Using UPET with PET-OMat-S, we locate the biaxial strain in the (001) plane at which TiSi (Pnma) reaches a volume per atom of 15.43 Å³ to within 0.03 Å³. The available settings are limited to 0, +1, +2 and +3 %.

A first run at 0 % gives a value of 14.95 Å³. The current value is too low. Since stretching a crystal usually gives it more volume, the next run uses +1 % and gives 15.18 Å³. The last two runs define a straight line that meets the target at about +2.1 %. We therefore calculate at +2 %, the nearest option, which gives 15.41 Å³. The search therefore ends after three runs, since the result falls within the tolerance.

The next table records the complete sequence of runs described in this section, in the order in which we made them.

```
strain (%)	volume per atom (Å³)
0	14.95
1	15.18
2	15.41
```